The search covers 13 films with (11-20) faces, looking for a surface energy of 2.65 J/m² give or take 0.10 J/m². Each candidate is calculated in turn, with PBEsol in the unnamed plane-wave code. The mean nearest-neighbour distance of every candidate is already known from earlier calculations. The values are these.

```
candidate          crystal structure    film  mean nearest-neighbour distance (Å)
FeCo2(11-20)                   P-6m2   6.1 Å                                 2.37
NbWCN(11-20)                    P3m1   5.8 Å                                 2.08
Li5NCl2(11-20)                  R-3m   9.0 Å                                 2.11
Hg5Te2Se2S(11-20)                R3m   8.8 Å                                 2.61
TaNbN2(11-20)                  P-6m2   8.9 Å                                 2.10
ZrHfNbN3(11-20)                 P3m1   7.9 Å                                 2.12
GaIn2P3(11-20)                  P3m1  10.1 Å                                 2.43
CsCd4P3(11-20)                  R-3m   4.3 Å                                 2.62
In5Sb2P3(11-20)                  R3m   4.3 Å                                 2.58
SiSn2Pb(11-20)                   R3m   4.5 Å                                 2.76
NbAlMo(11-20)                   P3m1  11.3 Å                                 2.65
CdHg4S5(11-20)                   R3m   6.2 Å                                 2.48
MoSiC2(11-20)                   P3m1   7.7 Å                                 1.89
```

Among films with (11-20) faces, a larger mean nearest-neighbour distance has mostly gone with a lower surface energy in earlier results. The search uses this as a guide, within films with (11-20) faces. In5Sb2P3(11-20) is calculated first and gives 0.41 J/m². Too low. The next candidate should have a smaller mean nearest-neighbour distance, so NbWCN(11-20) (2.08 Å) is tried. It gives 3.52 J/m². On a linear estimate the target needs a mean nearest-neighbour distance of about 2.22 Å. Among the remaining candidates, ZrHfNbN3(11-20) is closest at 2.12 Å. Its result is 2.83 J/m². Above the target, so the search moves to a larger mean nearest-neighbour distance. FeCo2(11-20), with 2.37 Å, gives 2.70 J/m². This crystal is the one sought. The search is complete after four runs.